The task is to find, among 11 films that contain tellurium, one with an ionisation energy of 5.22 eV, give or take 0.05 eV. Each candidate is calculated in turn with HSE06@PBE in GPAW 26.7.0. The geometries used here were relaxed in advance with PBEsol. Each candidate's band gap is already known from past calculations. The table gathers them in one place.

| candidate | crystal structure | film | band gap (eV) |
|---|---|---|---|
| LiAgTe(110) | half-Heusler | 4.6 Å | 2.251 |
| BiSbTe2Se(010) | Cm | 4.2 Å | 1.786 |
| ZnBeTeS(010) | Cm | 9.7 Å | 2.846 |
| Zn2Cd2Te3Se(11-20) | – | 9 Å, Se at the surface | 2.194 |
| Cs2TeCl6(111) | Fm-3m | 6.0 Å | 3.578 |
| Sn2TeS(010) | Cm | 4.3 Å | 1.593 |
| Ge2SnTe2Se(010) | Cm | 6.3 Å | 0.741 |
| HfGeTe4(110) | Cmc2_1 | 11.5 Å | 1.132 |
| Zn5Si5Te2C5S3(11-20) | – | 8 Å, Te at the surface | 1.459 |
| Cd3TeSeS(010) | Cm | 4.3 Å | 2.821 |
| Ge2TeS(11-20) | R3m | 8.0 Å | 1.200 |

The choice of candidates draws on a trend seen in films that contain tellurium. There, a larger band gap mostly goes with a higher ionisation energy. Starting with Cs2TeCl6(111), we get 6.55 eV. This is above the target. A candidate with a smaller band gap should help, and BiSbTe2Se(010) has one, at 1.786 eV. Its result is 5.19 eV. That result is close enough to the target of 5.22 eV. The search ends with this crystal.